Using FLEUR with PBE, we calculate the band gap of 10 crystals that contain tin, one at a time, until one reaches 0.34 eV within 0.08 eV. We used structures previously relaxed at the r2SCAN level. The mean atomic mass is already known for each candidate and is listed below.

| candidate | mean atomic mass (u) |
|---|---|
| V12AlSn3 (Pmmm) | 62.15 |
| Rb2SnCl6 (Fm-3m) | 55.82 |
| AgSn (NiAs type) | 113.29 |
| SnSiO4 (Pmn2_1) | 35.13 |
| CsSnI3 (cubic perovskite) | 126.46 |
| SnPbBr2F2 (P4mm) | 87.29 |
| TiSnPb2O6 (P4/mmm) | 67.70 |
| SnPb5Se3S3 (Cm) | 123.98 |
| SrSnO3 (cubic perovskite) | 50.87 |
| NaLaSn2O6 (Fm-3m) | 49.53 |

Since earlier results for crystals that contain tin mostly pair a higher mean atomic mass with a smaller band gap, we choose candidates accordingly.

1. We start with SnSiO4, which gives 2.12 eV.
2. The result is above the target. Next is SnPbBr2F2, with a higher mean atomic mass of 87.29 u, giving 2.09 eV.
3. The value is above the target. The next candidate should have a higher mean atomic mass. CsSnI3 has 126.46 u, and it gives 0.38 eV.

With this result the crystal meets the target of 0.34 eV, and we stop after three runs.